Using UPET and PET-MAD-S 1.6, a series of runs was performed on SiC (R3m) to locate the biaxial strain in the (0001) plane at which its in-plane stress equals -6.122 GPa within 1.000 GPa. The available settings are limited to -2, -1, +1 and +2 %.

The first run, at +2 %, gives 10.253 GPa. So far the value is too high. It is known that more stretching needs more tensile stress. The search therefore continues with -1 %, and the result is -5.675 GPa. The tolerance is satisfied with this run, which concludes the search after two runs.